### Tuning the volume per atom of WN (WC type) by biaxial strain in the (0001) plane

Which biaxial strain in the (0001) plane brings the volume per atom of WN (WC type) to 9.920 Å³, within 0.010 Å³? PBEsol calculations in VASP 6.6.1 are made at several settings to find out. Runs are available only at -2.25, -1.5, -0.75 and 0 %.

The search starts at −0.75 %, which gives 10.014 Å³.
So far the value was too high. The next setting, −2.25 %, lies on the side indicated by the fact that stretching a crystal usually gives it more volume. Its result was 9.825 Å³.
By a straight line through the two latest values, the target lies at about −1.50 %. At −1.5 %, the nearest setting, the result is 9.926 Å³.
The value is close enough to the target, so no further run is needed. The search took three runs.